## Which of the crystals that contain strontium has the wanted basal-plane lattice thermal conductivity at 300 K

The task is to find, among 9 crystals that contain strontium, one with a basal-plane lattice thermal conductivity at 300 K of 3.02 W/(m K), give or take 0.30 W/(m K). Each candidate is calculated in turn with PBEsol in Quantum ESPRESSO. The following table lists the known mean atomic mass of each candidate:

\begin{tabular}{lrr}
\hline
candidate & structure & mean atomic mass (u) \\
\hline
Sr2ZnN2 & I4/mmm & 54 \\
Sr2AsI & R-3m & 94 \\
Sr2HgN2 & I4/mmm & 81 \\
SrHgO2 & R-3m & 80 \\
SrCaS2 & P4/mmm & 48 \\
Sr2TiO4 & I4/mmm & 41 \\
SrClF & P4/nmm & 47 \\
SrBe2N2 & I4/mcm & 27 \\
Sr2PI & R-3m & 83 \\
\hline
\end{tabular}

Earlier results for crystals that contain strontium show a pattern. Those with a higher mean atomic mass mostly have a lower basal-plane lattice thermal conductivity at 300 K. That helps steer the search. We start with Sr2PI. The calculation gives 2.11 W/(m K). This is below the target. A candidate with a lower mean atomic mass should help, and SrHgO2 has one, at 80 u. Its result is 9.19 W/(m K). This is above the target. A candidate with a higher mean atomic mass should help, and Sr2HgN2 has one, at 81 u. Its result is 5.40 W/(m K). The search ends here without a match. Judging by the results so far and the rule that guided the search, the wanted crystal should have a mean atomic mass between 81 u and 83 u. None of the untried candidates falls in that range. The closest result came from Sr2PI, with 2.11 W/(m K).